**Data on ScBC (P6_3/mmc): thickness of a film with (11-20) faces and the resulting mean nearest-neighbour distance**

The aim is to find the thickness of a film with (11-20) faces at which the mean nearest-neighbour distance of ScBC (P6_3/mmc) reaches 1.9004 Å, to within 0.0010 Å. The mean nearest-neighbour distance is calculated with PET-OMat-S in UPET. Calculations are available only at the following settings: 4.4, 5.8, 7.3 and 8.7 Å.

A first calculation at 4.4 Å gives 1.8818 Å. The search proceeds to 7.3 Å and obtains 1.9002 Å. This follows from the first run, made at the edge of the range, having returned too low a value, which left only one side to explore. This value is acceptable, being within the tolerance, and the search concludes with two runs in all.